My goal was a transverse strain of −0.281 % for Si5GeN8 (Pm), within 0.050 %, by adjusting the strain along [100] under uniaxial stress. I did the calculations in UPET at the PET-OMat-S level. Of all the settings, only -2, -1, +1 and +2 % are open to me for runs.

The first calculation was at −1 %. It came out at 0.271 %.

The value so far was too high. Since a crystal that is stretched in one direction usually shrinks across it, I knew which side to go to, and the next run at +1 % gave −0.259 %. This meets the target of −0.281 % within the tolerance, and I ended the search after two runs.